I want to find, among 11 films with (111) faces, one with a maximum atomic spin moment of 0.84 μB within 0.10 μB. Each candidate is calculated separately with LDA in SIESTA. Before these calculations, I relaxed the crystal structures with PBE. The table below shows the density of states near the Fermi level for every candidate, taken from earlier calculations.

```
candidate       crystal structure                     film  DOS within 0.2 eV of the Fermi level (states/eV per atom)
Fe(111)                       bcc                    8.2 Å                                                       1.18
Mn3Ga2Fe3(111)                  –   8 Å, Mn at the surface                                                       1.28
NiPt3(111)             Cu3Au type                    9.0 Å                                                       1.82
MnPt3(111)             Cu3Au type                    9.1 Å                                                       1.05
GaFe3(111)                      –   8 Å, Fe at the surface                                                       0.97
Ga2Fe3Pt3(111)                  –   8 Å, Pt at the surface                                                       0.78
Ni3Pt(111)             Cu3Au type                    6.3 Å                                                       2.00
Ni(111)                       fcc                    6.1 Å                                                       2.05
VAg3(111)              Cu3Au type                    7.2 Å                                                       0.98
Ta9Fe2(111)                     –  10 Å, Fe at the surface                                                       1.44
Ga2Fe3Ni3(111)                  –   8 Å, Ni at the surface                                                       0.86
```

Among films with (111) faces, a higher density of states near the Fermi level has mostly gone with a smaller maximum atomic spin moment in earlier results, and this guides my choice. I start with Ga2Fe3Ni3(111), whose maximum atomic spin moment comes out as 2.43 μB. To bring the value down I need a higher density of states near the Fermi level, so I calculate Ta9Fe2(111) (1.44 states/eV per atom) and find 1.34 μB. The straight line through the last two results crosses the target at a density of states near the Fermi level of about 1.71 states/eV per atom. I therefore calculate NiPt3(111) (1.82 states/eV per atom), which gives 0.77 μB. This crystal is the answer, and I need no further candidates.